# Finding a crystal with the right effective electron mass among crystals that contain zinc

Using PBEsol in VASP 6.6.1, we calculate the effective electron mass of one candidate at a time, looking among 12 crystals that contain zinc for one that gives 0.27 mₑ within 0.01 mₑ.

From earlier calculations, we already know the minimum direct gap of each candidate. They are listed here.

| candidate | minimum direct gap (eV) |
|---|---|
| MgZn5O6 (Cm) | 1.041 |
| ZnCd4Te3Se2 (Imm2) | 0.491 |
| Mg2ZnHg3O6 (C2/m) | 1.658 |
| Zn4GeS6 (Cc) | 1.261 |
| Mg3ZnS4 (R-3m) | 2.066 |
| Zn3In2O6 (R3m) | 0.551 |
| Zn3BeS4 (P3m1) | 2.573 |
| ZnCdSi2O6 (C2/c) | 2.625 |
| MgZn2GaInO6 (Pm) | 0.890 |
| MgZn3Se4 (Pm) | 1.446 |
| ZnO (P6_3/mmc) | 0.942 |
| ZnGa2S4 (spinel) | 1.504 |

Earlier results for crystals that contain zinc show that those with a larger minimum direct gap mostly have a larger effective electron mass. We can use this to guide our choice. To begin, we take MgZn5O6, which gives 0.18 mₑ. To bring the value up toward the target, we try ZnGa2S4, with a larger minimum direct gap of 1.504 eV. The result is 0.44 mₑ. A linear estimate from the last two results suggests a minimum direct gap of about 1.201 eV. Among the crystals still left, Zn4GeS6 is nearest, at 1.261 eV. Its result is 0.27 mₑ. This lies within the tolerance, so the search ends with this crystal.